## Picking a crystal by its bulk modulus from among crystals that contain molybdenum

Using PET-OMat-S+D3(BJ) in UPET 0.3.1, I searched 8 crystals that contain molybdenum for a bulk modulus of 53.32 GPa, within 0.40 GPa, one calculation at a time.

Here is the formation energy of each candidate, as found in earlier calculations.

```
candidate	formation energy (eV/atom)
W3MoTe4Se4 (Pm)	-0.34
W2Mo2Te3S5 (Cm)	-0.65
Mo4Te3Se5 (P3m1)	-0.51
WMoSe3S (Cm)	-0.71
WMo2Se6 (Cm)	-0.64
Mo2TeSeS2 (Cm)	-0.73
WMo3S8 (P-6m2)	-1.00
Mo4Te2Se3S3 (P3m1)	-0.66
```

For crystals that contain molybdenum, earlier results show a clear tendency: a higher formation energy mostly comes with a lower bulk modulus. I let this guide the choice.

I started with WMoSe3S, which gives 56.08 GPa. The value is too high, so the next candidate has a higher formation energy: W2Mo2Te3S5, at -0.65 eV/atom, giving 46.84 GPa. The linear estimate from the last two results is a formation energy of about -0.69 eV/atom. Mo4Te2Se3S3, with -0.66 eV/atom, is nearest among those left and gives 55.06 GPa. So the trail goes cold. The rule behind my search, read together with the values already in hand, points to a formation energy somewhere from -0.66 eV/atom to -0.65 eV/atom. None of the untried crystals has one there. Of everything I computed, Mo4Te2Se3S3 came nearest, with 55.06 GPa.